# Search among crystals of space group F-43m for a target transverse speed of sound

The question addressed was which of 11 crystals of space group F-43m would have a transverse speed of sound of 6.308 km/s with a tolerance of 0.100 km/s. Calculations with LDA in VASP 6.6.1 were performed on one candidate at a time.

Earlier calculations had already provided the volume per atom for each candidate, as shown below.

```json
[
  {"candidate": "Be5Pt", "volume per atom (Å³)": 8.5},
  {"candidate": "BaSrZrTiO6", "volume per atom (Å³)": 13.0},
  {"candidate": "BaSrZrSnO6", "volume per atom (Å³)": 13.8},
  {"candidate": "CaMgFeH6", "volume per atom (Å³)": 7.9},
  {"candidate": "TaMnAlIr", "volume per atom (Å³)": 13.7},
  {"candidate": "Be5Co", "volume per atom (Å³)": 7.7},
  {"candidate": "TiNiWMo", "volume per atom (Å³)": 13.9},
  {"candidate": "Zn4SO7", "volume per atom (Å³)": 11.2},
  {"candidate": "Be5Pd", "volume per atom (Å³)": 8.5},
  {"candidate": "LiCoIrSi", "volume per atom (Å³)": 10.8},
  {"candidate": "MgZrAlIr", "volume per atom (Å³)": 16.0}
]
```

In earlier results for crystals of space group F-43m, crystals whose volume per atom was larger mostly had a lower transverse speed of sound. Candidates were chosen with this in mind. MgZrAlIr was calculated first, and its transverse speed of sound was found to be 2.771 km/s. Being too low, the result led to the choice of Be5Co, a crystal with a smaller volume per atom of 7.7 Å³, which yielded 6.256 km/s. The crystal was therefore the one sought, and the search concluded.